This section asks what biaxial strain in the (10-10) plane brings the mean nearest-neighbour distance of CrMoN2 (P-3m1) to 2.0898 Å. A tolerance of 0.0007 Å applies, and the calculations use MACE-MPA-0 in MACE. The accessible settings are limited to -0.5, 0, +0.5 and +1 %.

Starting at -0.5 %, the calculation returns 2.0830 Å. So far the value is too low. The relevant fact is that stretching a crystal usually moves its atoms apart. Accordingly, 0 % is tried next. Its result is 2.0885 Å. The value moved toward the target but did not reach it. A run further along, at +0.5 %, gives 2.0918 Å. The search ends without a setting inside the tolerance. The target of 2.0898 Å falls between the results for the adjacent settings 0 % and +0.5 %. The better of these is 0 %, which gives 2.0885 Å. Interpolating linearly between them gives roughly +0.20 %.